Adjusting the strain along [1-100] under uniaxial stress to obtain a given uniaxial stress in Sb (R-3m)

I looked for the strain along [1-100] under uniaxial stress at which the uniaxial stress of Sb (R-3m) reaches 0.27 GPa, within 0.06 GPa, by calculating it with PBEsol in VASP 6.6.1. Only -1, -0.5, +0.5 and +1 % can be used as settings.

The first run, at -1 %, gives -0.60 GPa. At this point the result was too low. It is known that more stretching needs more tensile stress, so the next run used +0.5 % and gave 0.29 GPa. That is close enough to the target of 0.27 GPa, and no further runs were needed. By interpolation between the runs, the value of exactly 0.27 GPa corresponds to roughly +0.466 %.